Tuning the volume per atom of W2MoO9 (Cmmm) by biaxial strain in the (001) plane

At which biaxial strain in the (001) plane does the volume per atom of W2MoO9 (Cmmm) reach 15.6 Å³, within 0.1 Å³? This is determined by calculations with PBE in SIESTA. Calculations can be carried out at 0, +1.2, +2.4 and +3.6 % and at no other settings.

Starting at +2.4 %, a value of 16.0 Å³ is found. The value so far is too high. Since stretching a crystal usually gives it more volume, the next setting was taken on the side this indicates: +1.2 %, which gave 15.6 Å³. The value is within the tolerance, and the search was stopped here, after two runs.